### Locating a target film height for GeSnSe2 (single layer) by varying the biaxial strain in its plane

For GeSnSe2 (single layer), the aim is a film height of 8.42 Å, within 0.01 Å, and the quantity to be varied is the biaxial strain in its plane. The calculations were carried out at the rev-vdW-DF2 level in VASP. Calculations are, however, available only at 0, +1.2, +2.4 and +3.6 %, so the answer must be drawn from these settings alone.

At +3.6 %, the calculation yields 8.32 Å. +1.2 % is taken next, because the first run, made at the outermost setting, returned a value that was too low and so left only one direction open. The value at +1.2 % is 8.39 Å.

A linear estimate from the last two points places the target near +0.2 %, so the next run is at 0 %, the closest setting available. It gives 8.42 Å. The target of 8.42 Å is thereby met to within the tolerance, and the search stops here.